Biaxial strain in the (0001) plane as a control on the volume per atom of TiSnSeS3 (P3m1)

At which biaxial strain in the (0001) plane would the volume per atom of TiSnSeS3 (P3m1) come to 20.10 Å³, within 0.05 Å³? We answered this with PET-OMat-S+D3(BJ) runs in UPET 0.3.1. Runs were possible only at -4.5, -3, -1.5 and 0 %.

A first run at 0 % gave 21.19 Å³. So far the value had been too high. As stretching a crystal usually gives it more volume, the search continued at -3 %, where the result was 20.41 Å³. A linear estimate from the last two runs put the target near -4.2 %, so we ran at -4.5 %, the closest setting available. It gave 20.10 Å³. That result lay close enough to the target of 20.10 Å³, so no further runs were made.